# Biaxial strain in the (11-20) plane as a route to a target band gap in TiSi4C5 (R3m)

At which biaxial strain in the (11-20) plane does the band gap of TiSi4C5 (R3m) reach 0.648 eV, within 0.020 eV? Calculations with PBE in VASP 6.6.1 answer this. Runs could be performed at -2.4, -1.2, 0, +1.2 and +2.4 % and at no other settings.

A first calculation at 0 % gives 0.930 eV. A second run at +2.4 % is needed, because the value is too high and one run does not reveal which way to move. It gives 0.645 eV. That result is within the tolerance, and no further runs were needed.